The search covers 10 crystals of four elements, with an effective electron mass of 0.318 mₑ, within 0.020 mₑ, as the aim. One candidate at a time is calculated with LDA in GPAW 26.7.0. Structural relaxation had been carried out separately, with PBE.

The band gap of each candidate, known from earlier calculations, is listed below.

```
candidate   structure  band gap (eV)
Mg6Te3Se2S      P-62m           1.03
Al2GaSbAs2      I-4m2           0.58
ScAlGaN3         P3m1           1.24
LaYAl2O6        P-3m1           3.32
YAl2GaO6           R3           3.90
NaLi3TiSe4      P-43m           2.06
Na2TaNbO6          R3           2.64
Li2TaNbO6         R-3           2.71
Al3InAs2P2         Pm           0.99
SiGe2SnO8         P-1           1.17
```

For crystals of four elements, earlier results show that a larger band gap mostly goes with a larger effective electron mass, and this guides the choice.

The first candidate is LaYAl2O6, with an effective electron mass of 0.393 mₑ.

Since the result is too high, Li2TaNbO6 is taken next, with its smaller band gap of 2.71 eV. It gives 0.609 mₑ.

The rule of thumb fails for Li2TaNbO6, whose result moved away from the target, so more than the band gap is at work. The search goes on. Since the result lies above the target, the next candidate should have a smaller band gap. The choice is NaLi3TiSe4 (2.06 eV), giving 1.591 mₑ.

For NaLi3TiSe4, the result departs from the target despite the rule of thumb. The band gap is evidently not the only factor, and the search proceeds. Since the result lies above the target, the next candidate should have a smaller band gap. The choice is Al2GaSbAs2 (0.58 eV), giving 0.047 mₑ.

A straight line through the last two results puts the target at a band gap of about 0.84 eV. Of the crystals left, Al3InAs2P2 comes nearest, at 0.99 eV, and gives 0.331 mₑ.

With this value inside the tolerance, the search is complete after five runs.